## Finding the biaxial strain in the (0001) plane at which MnTe (NiAs type) reached a chosen Fermi velocity

In this example we wanted to know at which biaxial strain in the (0001) plane the Fermi velocity of MnTe (NiAs type) reached 3.21 ×10⁵ m/s, within 0.04 ×10⁵ m/s. We answered this with LDA calculations in CP2K. We restricted ourselves to -2, -1, 0, +1 and +2 %, because no calculations could be carried out at any other setting.

Our first run was at -1 %. It gave 3.40 ×10⁵ m/s.

Too high. One run did not tell us the direction, so we made a second one at 0 % and got 3.22 ×10⁵ m/s. This met the target of 3.21 ×10⁵ m/s within the tolerance, so we stopped.